We look for the strain along [111] under uniaxial stress at which Cs2TeI6 (Fm-3m) has a volume per atom of 45.09 Å³. A deviation of up to 0.04 Å³ is accepted. The calculations use MACE-MPA-0+D3(BJ) in MACE 0.3.16. Calculations are available only at -1, 0, +1 and +2 %.

The search starts at 0 %. The result is 45.31 Å³. At this point the value is too high. The relevant fact is that stretching a crystal usually gives it more volume. This points to −1 % as the next setting. The run gives 45.08 Å³. This is within the tolerance of the target. The search stops here.